Finding the biaxial strain in the (11-20) plane at which Mg2Zn3CdSe6 (P3m1) reaches a target density

To determine at which biaxial strain in the (11-20) plane the density of Mg2Zn3CdSe6 (P3m1) comes to 4.558 g/cm³ (within 0.004 g/cm³), we performed a series of WC calculations with SIESTA. Runs can be carried out only at -1, -0.5, 0, +0.5 and +1 %, with no intermediate settings.

Starting at 0 %, we obtain 4.581 g/cm³. So far the value is too high. It is known that stretching a crystal usually lowers its density, and the search therefore continues with +0.5 %, for which we obtain 4.560 g/cm³. This agrees with the target of 4.558 g/cm³ within the tolerance, and the search therefore ends here.